Which of 12 crystals that contain caesium has a minimum direct gap of 1.00 eV, within 0.20 eV? To answer this, I calculated the minimum direct gap of one candidate after another with PBEsol in the unnamed code.

The formation energy of each candidate is known from earlier calculations and is listed below.

| candidate | formation energy (eV/atom) |
|---|---|
| Cs5RbBr6 (P-3m1) | -1.8960 |
| Cs2O (R-3m) | -1.0765 |
| Cs4ZrGeCl12 (R-3m) | -1.7982 |
| CsCl (CsCl type) | -2.0141 |
| Cs2Ge2O3 (R-3m) | -1.4426 |
| Cs3RbI2Br2 (R-3m) | -1.7862 |
| CsCdF3 (cubic perovskite) | -2.4522 |
| CsY2CuS4 (Cmcm) | -1.7168 |
| Cs2GePbI6 (Fm-3m) | -1.1006 |
| CsBaI3 (cubic perovskite) | -1.8113 |
| Cs2HfI6 (Fm-3m) | -1.4684 |
| CsKAs2F12 (P-1) | -2.4730 |

I picked the next candidate using a trend seen in earlier results for crystals that contain caesium, where those with a higher formation energy mostly have a smaller minimum direct gap. The first candidate is Cs2HfI6, whose minimum direct gap comes out as 2.05 eV. The value is above the target. Moving to a higher formation energy, I calculated Cs2GePbI6, whose formation energy is -1.1006 eV/atom, and found 0.75 eV. To raise the result, I turned to Cs2Ge2O3, which has a lower formation energy of -1.4426 eV/atom. Its result is 0.96 eV. That is within the tolerance of the target, and I stopped the search at this crystal.